# A target Young's modulus among crystals of space group I-4m2

Which of 11 crystals of space group I-4m2 reaches a Young's modulus of 148 GPa, within 7 GPa? We answer this with PBE in VASP 6.6.1, calculating one candidate at a time.

Earlier calculations give the formation energy of each candidate, listed below.

<table>
<tr><th>candidate</th><th>formation energy (eV/atom)</th></tr>
<tr><td>Si2Sn</td><td>0.15</td></tr>
<tr><td>Cd3Te2S</td><td>-0.49</td></tr>
<tr><td>LaTaGe2O8</td><td>-2.26</td></tr>
<tr><td>LaTaSi2O8</td><td>-2.85</td></tr>
<tr><td>Sc2AlN3</td><td>-1.46</td></tr>
<tr><td>ScNbSi2O8</td><td>-2.89</td></tr>
<tr><td>Mg3Se2S</td><td>-1.30</td></tr>
<tr><td>Zn4CdS5</td><td>-0.76</td></tr>
<tr><td>YNbSi2O8</td><td>-2.90</td></tr>
<tr><td>Al5As2P3</td><td>-0.57</td></tr>
<tr><td>LaNbSi2O8</td><td>-2.79</td></tr>
</table>

Earlier results for crystals of space group I-4m2 show that those with a higher formation energy mostly have a lower Young's modulus. This guides the choice among the candidates.

The search begins with Zn4CdS5, which gives 75 GPa. The result falls short of the target. We pick LaTaGe2O8, with a lower formation energy of -2.26 eV/atom, and obtain 167 GPa. The result exceeds the target. We pick Sc2AlN3, with a higher formation energy of -1.46 eV/atom, and obtain 146 GPa. That matches the target of 148 GPa within the tolerance, and the search ends after three runs.